## Search over biaxial strain in the (0001) plane for a target volume per atom of BN (wurtzite)

At which biaxial strain in the (0001) plane does BN (wurtzite) reach a volume per atom of 5.74 Å³, within 0.01 Å³? This is determined by calculations with GFN1-xTB in tblite 0.8.0. Calculations are available only at -2.25, -1.5, -0.75 and 0 %.

The first run, at −2.25 %, gives 5.66 Å³. Value so far: too low. Physically, stretching a crystal usually gives it more volume. The search therefore moves to −1.5 %, with the result 5.74 Å³. The result matches 5.74 Å³ within the tolerance. The search ends after two runs.